Selection from crystals that contain zinc by bulk modulus

This search looked among 10 crystals that contain zinc for one with a bulk modulus of 42 GPa, within 1 GPa, calculating one candidate after another with PET-OMAD-S in UPET 0.3.1. Values of the volume per atom from earlier calculations are given below for all candidates.

```
candidate         volume per atom (Å³)
Mg2ZnCdTe4 (P1)                 32.177
Zn4SiPb3As8 (C2)                24.983
Zn3GaN4 (P-43m)                 11.528
Mg2Zn2Te3Se (Pm)                28.947
Y2ZnCu (Heusler)                21.000
Zn4SiSn3As8 (C2)                24.134
Zn6P3I2Br (P31m)                24.549
ZnCd2Te3 (I-4m2)                32.086
MgZn4Te5 (R3m)                  29.002
ZnBeCdTe3 (Cc)                  27.705
```

Previous results for crystals that contain zinc indicated that the bulk modulus mostly fell as the volume per atom rose, those with a larger volume per atom having a lower bulk modulus. The search followed this.

The calculation for Zn4SiSn3As8, taken first, gave 59 GPa.

Being too high, the result pointed to a larger volume per atom. ZnBeCdTe3 (27.705 Å³) was calculated next and gave 48 GPa.

From the last two results, a linear estimate placed the target near a volume per atom of 29.653 Å³. The candidate closest to this, MgZn4Te5 with 29.002 Å³, gave 45 GPa.

This was too high, so a crystal with a larger volume per atom came next: ZnCd2Te3, whose volume per atom was 32.086 Å³. It gave 43 GPa.

This one fell within the tolerance and was taken as the result of the search for 42 GPa.